This search looks among 11 crystals that contain oxygen for a band gap of 0.9 eV within 0.1 eV. Candidates are taken one by one, and each is calculated with LDA in Quantum ESPRESSO 7.5. Before these calculations, all structures were relaxed with a different method, PBE+D3(BJ).

We already have the mean atomic mass for each crystal, as follows.

```
candidate	structure	mean atomic mass (u)
AlInO2	P4/mmm	43.4
CdO	rock salt	64.2
RbBH8O7	P-1	12.7
MgSnO3	P4mm	38.2
WMoS2O2	P-6m2	62.7
LiIO4	I4_1/a	33.0
Sr3Fe2Br2O5	I4/mmm	51.2
GaAuO2	P4mm	74.7
CdPb3O4	P4mm	99.8
ZnO	rock salt	40.7
NiPtO4	C2/m	53.0
```

Among crystals that contain oxygen, a higher mean atomic mass has mostly gone with a smaller band gap in earlier results. This guides which candidate to try next.

WMoS2O2 is the first candidate. Its result is 0.0 eV. Since the result is below the target, the next candidate should have a lower mean atomic mass. We choose AlInO2 (43.4 u), which gives 0.0 eV. The value is too low. LiIO4, whose mean atomic mass is lower at 33.0 u, comes next and gives 1.5 eV. A linear estimate from the last two results places the target near a mean atomic mass of 37.2 u. The nearest remaining candidate is MgSnO3 (38.2 u), which yields 1.1 eV. Because the last result is too high, the next choice is ZnO, a crystal with a higher mean atomic mass (40.7 u). It gives 0.9 eV. This crystal therefore meets the target of 0.9 eV, and the search is complete.